The pressure that gives La2SO2 (P-3m1) a chosen heat capacity at 300 K

At which pressure does the heat capacity at 300 K of La2SO2 (P-3m1) come to 21.2 J/(K·mol of atoms), within 0.1 J/(K·mol of atoms)? Calculations with PBEsol in VASP answer this. Runs are possible at 0, 4, 8 and 16 GPa only.

A first run at 4 GPa returns 22.0 J/(K·mol of atoms). This is above the target. One run does not show which way to move, so a second run follows at 16 GPa. It gives 21.2 J/(K·mol of atoms). This lies within the tolerance, so the search stops here.